The task: find the biaxial strain in the (0001) plane at which Pt3Se4S2 (R3) has a strain normal to the plane of −2.681 %, to within 0.300 %. We compute with PBE+D3(BJ) in VASP 6.6.1. The set of possible settings consists of -2, -1, +1 and +2 % and nothing in between.

The first run, at −2 %, gives 3.393 %.

The current result is too high. We use the fact that a crystal that is stretched in a plane usually gets thinner across it and choose −1 % as the next setting. This run gives 1.589 %.

The last two runs, joined by a straight line, reach the target near +1.4 %. The run at +1 %, the nearest setting, returns −1.436 %.

A linear estimate puts the target at about +1.8 %. The closest available setting is +2 %, which yields −2.751 %.

This matches the target −2.681 % within the tolerance, so no further run is needed. The search uses four runs.